Which of 10 crystals of space group P3m1 has a longitudinal speed of sound of 5.994 km/s, to within 0.080 km/s? To answer this, candidates are calculated one after another with r2SCAN, using GPAW.

For each candidate, the mean nearest-neighbour distance has been determined in earlier calculations. These values are as follows.

| candidate | mean nearest-neighbour distance (Å) |
|---|---|
| AlGaInP3 | 2.39 |
| AlGaInSb3 | 2.68 |
| AlInP2 | 2.42 |
| InAlSb2 | 2.71 |
| Pb3TeSeS | 3.07 |
| AlGaInAs3 | 2.48 |
| SiSn | 2.52 |
| Al2SbAs | 2.53 |
| Si3Ge | 2.37 |
| AlGa5As6 | 2.46 |

Within crystals of space group P3m1, earlier results suggest that the longitudinal speed of sound is mostly lower where the mean nearest-neighbour distance is larger. The candidates are chosen with this in mind.

The first candidate is Al2SbAs, whose longitudinal speed of sound comes out as 5.311 km/s. Since the value falls short of the target, the next candidate was chosen with a smaller mean nearest-neighbour distance. This is AlInP2, at 2.42 Å, and the result was 6.013 km/s. This identifies the crystal sought, and no further candidates need to be examined.